### Locating a crystal of a given maximum zone-centre phonon frequency without LO shift among crystals that contain cadmium

Which of 13 crystals that contain cadmium reaches a maximum zone-centre phonon frequency without LO shift of 300.54 cm⁻¹ within 20.00 cm⁻¹? We answer this by calculating each candidate in turn with SevenNet-0 in SevenNet 0.13.0.

From earlier calculations, the mean nearest-neighbour distance of each candidate is known:

```
candidate           structure  mean nearest-neighbour distance (Å)
ZnCdF4               I4_1/amd                                2.249
Ba4CdHgSn2               R-3m                                3.654
Mg4CdS5                   R3m                                2.475
Cd2Hg2Te3Se              Pmm2                                2.799
MgZn5Cd2S8               P3m1                                2.389
CdCo2Si                P4/mmm                                2.449
Cd2SnSe3                P-3m1                                2.902
Cd3Cu4O7                 Imm2                                2.026
Y2CdSe4                  P3m1                                2.687
RbCdF3       cubic perovskite                                2.441
Cd2Fe6CN               P4/mmm                                2.087
Mg3Zn2CdO6                 Cm                                2.012
AlCd3Ni3As               Pmm2                                2.586
```

Among crystals that contain cadmium, a larger mean nearest-neighbour distance mostly goes with a lower maximum zone-centre phonon frequency without LO shift, according to earlier results. The search uses this to pick the next candidate. For Mg4CdS5, the first candidate, we obtain a maximum zone-centre phonon frequency without LO shift of 350.02 cm⁻¹. Since the value lies above the target, we choose a larger mean nearest-neighbour distance and calculate Y2CdSe4 (2.687 Å), which gives 270.64 cm⁻¹. From a linear estimate, the target lies at a mean nearest-neighbour distance of about 2.607 Å. Among the candidates left, AlCd3Ni3As is closest with 2.586 Å, giving 304.70 cm⁻¹. This crystal is the one the search looks for, so it ends here.